A band gap of 1.82 eV, within 0.20 eV, is sought among 12 crystals that contain aluminium. Candidates are calculated one after another with r2SCAN in VASP. Before the calculations, all structures were relaxed with PBEsol.

The mean atomic mass of each candidate is already known. It is listed below.

| candidate | structure | mean atomic mass (u) |
|---|---|---|
| Nb2Al2CN3 | Cmmm | 36.7 |
| MgAl4CdS8 | F-43m | 35.8 |
| La2Al6AuPt | Cm | 83.2 |
| AlF3 | R-3c | 21.0 |
| Ti3Al8Mo | Imm2 | 38.0 |
| Al2CuRu | Cmme | 54.6 |
| AlInCu2O4 | P2/m | 41.6 |
| AlGa2BP4 | Cm | 37.6 |
| TiAl | WC type | 37.4 |
| Sr2TaAlO6 | P4/mmm | 47.9 |
| LaScAl2O6 | Imm2 | 33.4 |
| La3Al2RuO9 | P4/mmm | 47.7 |

For crystals that contain aluminium, earlier results link a higher mean atomic mass with a smaller band gap in most cases. The choice of the next candidate followed this rule.

1. The first candidate is Al2CuRu. Its band gap is 0.00 eV.
2. The result is below the target. So the next candidate has a lower mean atomic mass: La3Al2RuO9, at 47.7 u. It gives 0.00 eV.
3. This is too low. A crystal with a lower mean atomic mass is next. This is Nb2Al2CN3, with a mean atomic mass of 36.7 u. It gives 0.00 eV.
4. This lies below the target. A lower mean atomic mass is needed. AlF3 has 21.0 u and gives 8.80 eV.
5. The last two results define a straight line. It reaches the target near a mean atomic mass of 33.5 u. LaScAl2O6, with 33.4 u, is closest. It yields 4.24 eV.
6. This exceeds the target. MgAl4CdS8 is chosen next, since its mean atomic mass of 35.8 u is higher. The result is 2.99 eV.

Of the values computed in six runs, the one for MgAl4CdS8 (2.99 eV) came closest. By those results and the search rule, the wanted crystal should have a mean atomic mass between 35.8 u and 36.7 u. No untried candidate falls there, so the search ends without a result.